Finding the pressure that gives TiNiSi4 (Amm2) a target mean nearest-neighbour distance

At which pressure does the mean nearest-neighbour distance of TiNiSi4 (Amm2) come to 2.4378 Å, within 0.0008 Å? Calculations with r2SCAN in VASP answer this. No values are stored for settings other than 0, 2, 4 and 8 GPa.

Starting at 4 GPa gives a value of 2.4333 Å. So far the result is too low, and pressure usually brings the atoms closer together. This points to 2 GPa as the next setting. It gives 2.4373 Å. This is within the tolerance, so the search ends here.